For AlCoCu (half-Heusler), the goal is a mean nearest-neighbour distance of 2.4020 Å within 0.0005 Å, and PBE calculations in VASP 6.6.1 are used to find the biaxial strain in the (111) plane that achieves it. Because the runs could be performed only at 0, +0.5, +1 and +1.5 %, the search for the wanted value is restricted to these settings.

The search opens with a run at +1 %, which gives 2.3952 Å. This is too low, and a single run does not show which way to go, so a second run is made at 0 %. It gives 2.4019 Å. This meets the target of 2.4020 Å within the tolerance, and the search stops.